We look for a crystal among 10 crystals that contain antimony with a Debye temperature of 300.46 K, to within 5.00 K. Each run covers one candidate, with PET-MAD-S 1.6 in UPET.

The table lists the mean nearest-neighbour distance of each candidate as obtained in earlier calculations.

| candidate | structure | mean nearest-neighbour distance (Å) |
|---|---|---|
| Ga5SbAsP3 | R3m | 2.4002 |
| Na9SbP2 | Immm | 3.0069 |
| YSb | rock salt | 3.1009 |
| AlGa2Sb2As | C222_1 | 2.5422 |
| B4Sb2AsP | P3m1 | 2.1043 |
| Cs2BiSbTe4 | C2/m | 3.3129 |
| InSbAsP | Pmm2 | 2.6412 |
| InB2Sb3 | Imm2 | 2.3784 |
| LiSbS2 | R-3m | 2.7154 |
| Ga4SbAs4N | R3m | 2.3432 |

In earlier results for crystals that contain antimony, the Debye temperature is mostly lower where the mean nearest-neighbour distance is larger. This is used to pick candidates.

The first calculation, for Cs2BiSbTe4, gives 144.10 K. The result is below the target, so the next candidate has a smaller mean nearest-neighbour distance. LiSbS2, at 2.7154 Å, gives 321.84 K. Too high. We move to a larger mean nearest-neighbour distance and take Na9SbP2 (3.0069 Å), which gives 299.89 K. This is the crystal that was looked for, and the search ends.